Finding the pressure that gives LiF (rock salt) a chosen lattice parameter a

Our goal: tune the pressure until the lattice parameter a of LiF (rock salt) comes to 4.002 Å, to within 0.005 Å. Each run is a PET-MAD-S 1.6 calculation done in UPET 0.3.1. The settings we can run are 0, 1.5, 3, 4.5 and 6 GPa, and those are the only ones available to us.

First we try 3 GPa. The result is 3.953 Å. The value so far is too low. We know that pressure usually shortens the lattice parameters, so the next setting should be on the side this points to. That is 1.5 GPa, and it gives 3.978 Å. A straight line through the last two runs reaches the target at about 0.1 GPa. The nearest setting we can use is 0 GPa, and it gives 4.005 Å. That falls within the tolerance, so we are done.